This section records a search among 8 crystals that contain magnesium for one with an effective hole mass of 0.69 mₑ, within 0.01 mₑ. Each candidate was calculated in turn with r2SCAN in GPAW 26.7.0. I start from the band gaps obtained in earlier calculations, which the table below gives for each candidate.

| candidate | band gap (eV) |
|---|---|
| Ca2Mg4Bi3Sb (P3m1) | 1.141 |
| Mg3Se2S (Cmc2_1) | 3.587 |
| CaMg2Sb2 (P-3m1) | 1.218 |
| Mg2ZnCdSeS3 (Cm) | 2.601 |
| MgSnPbS3 (P3m1) | 0.340 |
| MgZn3Se2S2 (Cmm2) | 2.401 |
| Mg4As2Se (P-6m2) | 1.083 |
| MgCdSeS (Pmm2) | 2.162 |

For crystals that contain magnesium, earlier results indicate that a larger band gap mostly goes with a larger effective hole mass, and I chose the candidates with this in mind.

A first run for MgCdSeS gives 0.47 mₑ. Since the result is too low, the next candidate has a larger band gap. I chose Mg3Se2S (3.587 eV), which gives 0.69 mₑ. This is the crystal sought, with a value that matches 0.69 mₑ within the tolerance.